**Density screening across crystals that contain sulfur**

Question: which of 11 crystals that contain sulfur has a density of 4.181 g/cm³, within 0.200 g/cm³? The density is calculated with PBE in GPAW, one candidate at a time. The mean atomic mass of each candidate is already known:

| candidate | structure | mean atomic mass (u) |
|---|---|---|
| Mg6Te2SeS3 | P31m | 48 |
| Sr4SO3 | Pm-3m | 54 |
| ScS | rock salt | 39 |
| Zn2Hg2SeS3 | P3m1 | 88 |
| Sn6SeS5 | C2/m | 79 |
| Ag2GeS3 | Cmc2_1 | 64 |
| TiS | WC type | 40 |
| Mg2SeS | F-43m | 40 |
| HgSnTeS | P4/mmm | 120 |
| Cd4TeSeS2 | P3m1 | 90 |
| LaCeTa2S2 | P4mm | 118 |

Among crystals that contain sulfur, a higher mean atomic mass mostly goes with a higher density, according to earlier results. The choice of the next candidate follows this trend. First, Mg2SeS is calculated, giving 2.660 g/cm³. The value is below the target. The next candidate, Ag2GeS3, has a higher mean atomic mass (64 u) and gives 4.628 g/cm³. By a linear estimate, the target corresponds to a mean atomic mass of roughly 59 u. Of those left, Sr4SO3, at 54 u, is the closest and yields 4.319 g/cm³. With a deviation from 4.181 g/cm³ inside the tolerance, this crystal is the one sought.